### Finding the strain along [1-100] under uniaxial stress that sets the mean nearest-neighbour distance of W2Se3S (P3m1)

This search looks for the strain along [1-100] under uniaxial stress at which the mean nearest-neighbour distance of W2Se3S (P3m1) comes to 2.486 Å, within 0.001 Å. Each run uses PBE+D3(BJ) in GPAW. Only the values -1.5, -1, -0.5 and 0 % can be sampled in the calculations.

A first run at 0 % yields 2.493 Å.

The value so far is too high. We know that stretching a crystal usually moves its atoms apart. The next run therefore used -1 %. It gave 2.486 Å. The result is within the tolerance, so the search stops. In total we made two runs.